### Search for the biaxial strain in the (001) plane that gives WMoTe3S (Pmc2_1) a target minimum direct gap

At which biaxial strain in the (001) plane does WMoTe3S (Pmc2_1) have a minimum direct gap of 0.814 eV? A deviation of up to 0.004 eV is accepted. The search uses rev-vdW-DF2 calculations run in VASP 6.6.1. Calculations can be performed at 0, +1, +2 and +3 % and at no other setting.

The search starts at 0 %. The result is 0.824 eV.
The first run used a setting at one end of the range. Its result was too high. Only settings on one side now remain. The next run uses +2 %. It gives 0.782 eV.
Between 0 % and +2 % the result crosses the target. The run at +1 % falls in this interval. It yields 0.813 eV.
This lies within the tolerance. The search ends after three runs.
An exact 0.814 eV would follow at roughly +0.91 %, by interpolation between runs.